At which pressure does the density of Ni2Cu3AgSn2 (R3m) reach 9.70 g/cm³, within 0.03 g/cm³? Calculations with PBE in SIESTA answer this. Calculations can be run only at the settings 0, 2.5, 5 and 10 GPa, so the answer has to be taken from among these values.

Starting at 5 GPa, the calculation gives 9.41 g/cm³. It is known that pressure raises the density. As the value obtained so far is too low, the search moves to 10 GPa, and the result there is 9.71 g/cm³.

The result lies within the tolerance, and the search stops here. Interpolated between the runs, the setting that gives exactly 9.70 g/cm³ is close to 9.83 GPa.